### Screening films with (110) faces by maximum atomic spin moment

The aim is to identify, among 11 films with (110) faces, a crystal with a maximum atomic spin moment of 2.75 μB within 0.10 μB, calculating the maximum atomic spin moment of one candidate after another with PBE in FLEUR MaX-R8.1.

The following table gives, for each candidate, the density of states near the Fermi level obtained in earlier calculations.

```
candidate      crystal structure                    film  DOS within 0.2 eV of the Fermi level (states/eV per atom)
FeNi2(110)                I4/mmm                   8.9 Å                                                       0.94
AlFe3(110)                 Fm-3m                   8.1 Å                                                       1.00
VCo2Sn(110)              Heusler                   4.3 Å                                                       1.34
Fe3Co(110)                 Fm-3m                   8.0 Å                                                       0.77
Fe2NiCu(110)              P4/mmm                   7.1 Å                                                       0.82
Al3Ni5W2(110)                  –  10 Å, W at the surface                                                       0.87
MnZnNi2(110)                   –  8 Å, Mn at the surface                                                       0.59
MnO(110)               rock salt                   9.4 Å                                                       0.58
MnCoPd2(110)                Pmmm                   4.4 Å                                                       1.05
Mn2NiAu(110)              P4/mmm                   8.3 Å                                                       0.53
Ni2AuIr(110)                Pmmm                   8.7 Å                                                       1.46
```

Earlier results for films with (110) faces point to a tendency for the maximum atomic spin moment to be smaller when the density of states near the Fermi level is higher, and the search makes use of this.

The crystal Mn2NiAu(110) comes first, and its maximum atomic spin moment turns out to be 3.83 μB. Since the result lies above the target, the next candidate should have a higher density of states near the Fermi level. The crystal Fe3Co(110), with 0.77 states/eV per atom, gives 2.78 μB. The value is close enough to the target of 2.75 μB, so the search ends with this crystal.